Among 10 crystals of space group R3 that contain selenium, the one with a formation energy of −1.00 eV/atom, within 0.02 eV/atom, was sought by calculating one candidate after another with PBE in CP2K.

For each candidate, the volume per atom is already known from previous calculations and is shown below.

| candidate | volume per atom (Å³) |
|---|---|
| AlGa2InSe6 | 23.25 |
| ScAlGa2Se6 | 22.83 |
| K6NbSbSe8 | 34.04 |
| K6NbAsSe8 | 33.47 |
| K6NbPSe8 | 33.17 |
| K6TaNbSe8 | 34.01 |
| ScAlGaInSe6 | 23.76 |
| K6NbVSe8 | 33.34 |
| LuAlGa2Se6 | 23.69 |
| AlGaIn2Se6 | 24.40 |

The choice of candidates was guided by a trend seen earlier for crystals of space group R3 that contain selenium: where the volume per atom is larger, the formation energy is mostly lower.

The search begins with K6TaNbSe8, which gives a formation energy of −1.14 eV/atom. As the result falls short of the target, K6NbPSe8, with a smaller volume per atom of 33.17 Å³, is calculated next and gives −1.00 eV/atom. This is the crystal that was sought, and the search ends here.